Here we look for the strain along [010] under uniaxial stress at which the uniaxial stress of LaTaN2O (Fmmm) equals 3.850 GPa, within 0.600 GPa, based on PET-MAD-S 1.6 calculations in UPET. Runs are available only at the following settings: -2, -1, +1 and +2 %.

The first run, at -2 %, gives -6.721 GPa.

Going to +1 % is the natural next step, because the value is too low and more stretching needs more tensile stress. The run at +1 % gives 2.792 GPa.

Going the same way a bit further, the run at +2 % gives 5.603 GPa.

Between +1 % and +2 % there is no available setting, and neither of them comes within the tolerance of the target. The target, 3.850 GPa, still lies between their two results. The closer of the pair is +1 %, at 2.792 GPa, and a straight-line estimate places the target at about +1.4 %.